There are 17 crystals of space group P4/mmm to choose from, and the aim is a Debye temperature of 328 K, within 20 K. Each candidate's Debye temperature is computed separately at the PET-MAD-S 1.6 level in UPET 0.3.1.

The table below gives the mean atomic mass of each candidate, which is known in advance.

| candidate | mean atomic mass (u) |
|---|---|
| ZrHfC2 | 73.4 |
| CsTlF2 | 93.8 |
| YGaN2 | 46.7 |
| HfMoC2 | 74.6 |
| Ag3Au | 130.1 |
| CaMgS2 | 32.1 |
| RbNaF2 | 36.6 |
| TiIr2W | 154.0 |
| TiTaAl2 | 70.7 |
| Ge2TeSe | 88.0 |
| CsRbMg2F6 | 38.1 |
| Sn2TeSe | 111.0 |
| TaAl6W | 65.8 |
| InAu2Pd | 153.8 |
| LaSc2S4Br | 54.6 |
| LaSnPb2 | 168.0 |
| Ni2SO | 41.4 |

Earlier results for crystals of space group P4/mmm show that those with a higher mean atomic mass mostly have a lower Debye temperature, and this guides the choice of candidate.

1. Starting with Ni2SO, one obtains a Debye temperature of 439 K.
2. The next candidate, ZrHfC2, has a higher mean atomic mass, namely 73.4 u, since the last result was too high. Its value is 586 K.
3. That ZrHfC2 moves the result away from the target indicates that the mean atomic mass is only a partial guide. The search is continued. The next candidate, TiIr2W, has a higher mean atomic mass, namely 154.0 u, since the last result was too high. Its value is 315 K.

As the value lies within the tolerance of the target, this crystal is the one sought, found after three runs.